A formation energy to order: choosing from crystals that contain indium

Which of 10 crystals that contain indium has a formation energy of −1.29 eV/atom, within 0.06 eV/atom? I calculated the formation energy with PBE+U in VASP 6.6.1, one candidate at a time. I started from the known mean atomic mass of each candidate:

```
candidate     structure  mean atomic mass (u)
NaInNiF6           P321                    34
In3FeO6              Pc                    50
InFeO2             Fddd                    51
Eu4Dy7In9Ni4       Cmmm                   126
RbCrIn2F10         Pmma                    40
LiMn4InO10           Pm                    31
RbMn2InF10         Pmma                    36
Sr3Cr2InO8         Pmm2                    44
In2CoO4          spinel                    50
Na2InNiF7          Imma                    32
```

For crystals that contain indium, earlier results show a clear tendency: a higher mean atomic mass mostly comes with a higher formation energy. I let this guide the choice. The first candidate is RbCrIn2F10, and its formation energy comes out as −2.94 eV/atom. The value is too low, so the next candidate has a higher mean atomic mass: Eu4Dy7In9Ni4, at 126 u, giving −0.44 eV/atom. The result is above the target, so I picked InFeO2, whose mean atomic mass is lower at 51 u. It gives −1.26 eV/atom. That value is what I was looking for, so the search ends with this crystal.